Using UPET 0.3.1 with PET-OMat-S, we calculate the Debye temperature of 11 crystals of space group P4/mmm one at a time, until one reaches 509.55 K within 7.00 K. Below, each candidate is listed with its volume per atom from earlier calculations.

| candidate | volume per atom (Å³) |
|---|---|
| Al4Ni3Ag | 13.12 |
| Fe5Ni2Pt3 | 12.57 |
| Ti2NiRu | 14.11 |
| NaAs | 20.55 |
| NbCo2Rh | 13.07 |
| Ta3AlRu2 | 16.44 |
| CsMg4P3 | 25.63 |
| SrRuNO2 | 12.43 |
| TaNbCN | 11.13 |
| K3Bi2SbO9 | 14.98 |
| ReW3 | 15.90 |

Among crystals of space group P4/mmm, a larger volume per atom has mostly gone with a lower Debye temperature in earlier results, and the search uses this as a guide.

1. Starting from NbCo2Rh, the calculated Debye temperature is 497.69 K.
2. With the result too low, we turn to Fe5Ni2Pt3, which has a smaller volume per atom (12.57 Å³). Result: 390.37 K.
3. Contrary to the rule of thumb, Fe5Ni2Pt3 moved further from the target. Volume per atom alone does not decide the outcome, and we carry on. With the result too low, we turn to TaNbCN, which has a smaller volume per atom (11.13 Å³). Result: 514.59 K.

The search is therefore over: this crystal meets 509.55 K.